So for SiC (wurtzite), we're looking for the biaxial strain in the (10-10) plane where the in-plane stress comes out at 4.8 GPa, within 0.5 GPa. The runs are CHGNet 0.3.0, done in the chgnet package. We can't pick any setting we like. We can run at -1.5, -0.75, +0.75 and +1.5 %, and only there.

Let's begin at -0.75 %. We get -1.8 GPa. The last value was too low. We know more stretching needs more tensile stress. That tells us the side to search. +1.5 % is next, and it gives 4.6 GPa. That is inside the tolerance. We end the search after two runs.